This search determines the share of Nb replaced by Hf that brings the lattice parameter a of Nb2C (CdI2 type) to 3.1964 Å (tolerance 0.0040 Å). Each run is an r2SCAN calculation in the unnamed code. Runs are available only at 0, 33.3, 50, 83.3 and 100 %.

We begin at 83.3 % and obtain 3.2514 Å.

Since the result lies above the target and the direction of change is not yet known, a second run follows at 100 %: 3.2792 Å.

The last two results, joined by a straight line, point to about 50 %. We run the nearest available setting, 50 %, and obtain 3.2038 Å.

The change was in the right direction but too small. Going further, to 0 %, gives 3.1338 Å.

Between 0 % and 50 % lies the target, so 33.3 % is run and gives 3.1857 Å.

The available settings do not reach 3.1964 Å within the tolerance. It lies between the results for 33.3 % and 50 %, which are neighbours. 50 % is nearest, with 3.2038 Å. By linear interpolation, the target corresponds to about 43 %.